This study searches 14 crystals that contain tungsten for a mean nearest-neighbour distance of 2.0038 Å within 0.0400 Å. Each candidate is evaluated in turn with revPBE as implemented in SIESTA.

The table below lists the previously known mean atomic mass of each candidate.

```
candidate   structure  mean atomic mass (u)
NbWO4            Cmmm                  56.8
Ta3WO8           Cmmm                  71.2
VWC2            P-3m1                  64.7
W3Mo2          I4/mmm                 148.7
CrWO6          P4/mmm                  41.5
ReWO6          P4/mmm                  58.3
NiWO4            P2/c                  51.1
W4MoN5          P-6m2                  90.1
Ta2WN3          P-62m                  98.0
NbWMo2           P2/m                 117.2
WSi2           I4/mmm                  80.0
MgWO4            P2/c                  45.4
Ta3W2C5          Immm                  97.1
NiW3       Cu3Au type                 152.6
```

In the case of crystals that contain tungsten, earlier work shows that a higher mean atomic mass is largely associated with a larger mean nearest-neighbour distance, and the search is steered accordingly.

1. We begin with MgWO4, for which the mean nearest-neighbour distance is 1.9021 Å.
2. With the value too low, a higher mean atomic mass is sought, and NbWO4 (56.8 u) is selected. It returns 2.0150 Å.

The result agrees with 2.0038 Å within the tolerance, so this crystal is the one sought.